## Search of crystals of space group P-43m by minimum direct gap

Among 11 crystals of space group P-43m, which one has a minimum direct gap of 3.06 eV, within 0.10 eV? Calculations with PBEsol in VASP check one candidate at a time. Each candidate has a known formation energy from earlier calculations. See the table.

```
candidate  formation energy (eV/atom)
Si3Ge4Sn                        0.054
Li3NbS4                        -1.126
Cd4SeS3                        -0.600
LaSc3N4                        -1.555
Al3BN4                         -1.255
Na3NbS4                        -1.043
TiGe3O8                        -1.665
Be3CdTe4                       -0.296
LiAlF4                         -3.263
Cu3AgI4                        -0.294
Mg4Te3Se                       -0.908
```

Earlier results for crystals of space group P-43m show that a higher formation energy mostly goes with a smaller minimum direct gap. We use this to choose.

We begin with Mg4Te3Se and get 2.05 eV.

That is too low. So a crystal with a lower formation energy is next: Al3BN4, with -1.255 eV/atom. It gives 3.24 eV.

The last two results give a straight line. The target lies at a formation energy of about -1.203 eV/atom. Of the candidates left, Li3NbS4 is closest (-1.126 eV/atom). It gives 3.07 eV.

This is the crystal we were looking for.